Crystals that contain aluminium: picking a crystal with the desired maximum zone-centre phonon frequency without LO shift

The target is a maximum zone-centre phonon frequency without LO shift of 352 cm⁻¹, with a tolerance of 20 cm⁻¹, among 14 crystals that contain aluminium. Each candidate is calculated separately with SevenNet-0 in SevenNet 0.13.0. Here is the mean nearest-neighbour distance of each candidate, taken from earlier calculations:

```
candidate    structure  mean nearest-neighbour distance (Å)
AlCoAgRu         F-43m                                 2.66
CaAl2Si2         P-3m1                                 2.62
TaAlSe4         I4_1md                                 2.52
Mn3Al3Rh2        P-6m2                                 2.51
Al4GaN5           C2/m                                 2.01
Al3AsP2           Imm2                                 2.39
AlIn3Au2Sb6       C222                                 2.76
ScAlIn2N4         P3m1                                 2.06
Ti6AlN7           C2/m                                 2.08
Al4CuIr           I422                                 2.58
Al2SnPbO6          R32                                 1.99
AlInBiAs            Pm                                 2.62
Zr10Al3P3        P-62m                                 2.75
Hf2Al3Au3         Amm2                                 2.81
```

In earlier results for crystals that contain aluminium, the mean nearest-neighbour distance and the maximum zone-centre phonon frequency without LO shift mostly move in opposite directions. A larger mean nearest-neighbour distance therefore points to a lower maximum zone-centre phonon frequency without LO shift, and that guides the choice.

1. The first candidate is AlCoAgRu, with a maximum zone-centre phonon frequency without LO shift of 232 cm⁻¹.
2. That is too low, so the next pick has a smaller mean nearest-neighbour distance: Mn3Al3Rh2, with 2.51 Å. It gives 352 cm⁻¹.

That is within the tolerance, so this crystal is the one being looked for.